The target is a volume per atom of 16.37 Å³ for CaGaSiH (P3m1), within 0.06 Å³. The corresponding biaxial strain in the (0001) plane is located by a sequence of PBEsol calculations in GPAW 26.7.0. The set of settings at which runs are possible is limited to -3, -1.5, 0, +1.5 and +3 %.

The search begins at +1.5 %, where the value is 17.03 Å³. The current value is too high. It is known that stretching a crystal usually gives it more volume. The search therefore moves to 0 %, which yields 16.72 Å³. A straight line through the last two runs reaches the target at about -1.7 %. The nearest available setting, -1.5 %, gives 16.41 Å³. With this result inside the tolerance, the search ends.